At which share of Li replaced by Ag does Li (bcc) have a density of states near the Fermi level of 0.439 states/eV per atom? A deviation of up to 0.020 states/eV per atom is accepted. The search uses PBEsol calculations run in VASP. The set of accessible settings is limited to 0, 25, 50 and 75 %.

The first setting is 25 %. It yields 0.373 states/eV per atom.

The value is too low. A single run cannot show the direction. So a second run is made at 50 %, giving 0.287 states/eV per atom.

By a straight line through the last two points, the target lies near 6 %. 0 % is the nearest setting available. It yields 0.487 states/eV per atom.

The settings 0 % and 25 % are neighbours in the range. The target of 0.439 states/eV per atom lies between their results. Neither result is within the tolerance. The closer one is 0 %, with 0.487 states/eV per atom. A straight line between the two results reaches the target at about 11 %.